**Tuning the volume per atom of Al2Ga6TeSe7 (P3m1) by biaxial strain in the (10-10) plane**

The task is to locate the biaxial strain in the (10-10) plane at which Al2Ga6TeSe7 (P3m1) reaches a volume per atom of 25.118 Å³, with a tolerance of 0.040 Å³. Calculations were done with r2SCAN+D3(BJ) in GPAW 26.7.0. Runs are available only at -1, -0.5, 0, +0.5 and +1 %.

First, at 0 %: 25.303 Å³. Current result: too high. It is known that stretching a crystal usually gives it more volume. That points to -1 %, which gives 24.892 Å³. A straight line through the last two runs reaches the target at about -0.45 %. The nearest available setting is -0.5 %, which gives 25.096 Å³. The result meets the target (25.118 Å³) within tolerance. Search complete.